**Finding the pressure that gives AlGaBN3 (Cm) its target volume per atom**

For AlGaBN3 (Cm), we are looking for the pressure that gives a volume per atom of 9.142 Å³ within 0.030 Å³. Each run is an LDA calculation in CP2K. The available settings are 0, 4, 8 and 16 GPa, and nothing in between can be run.

The first run, at 8 GPa, gives 8.789 Å³.

So far the result is too low. Since pressure lowers the volume per atom, we moved to 0 GPa next, and that gave 9.138 Å³. This meets the target of 9.142 Å³ within the tolerance, and the search is finished.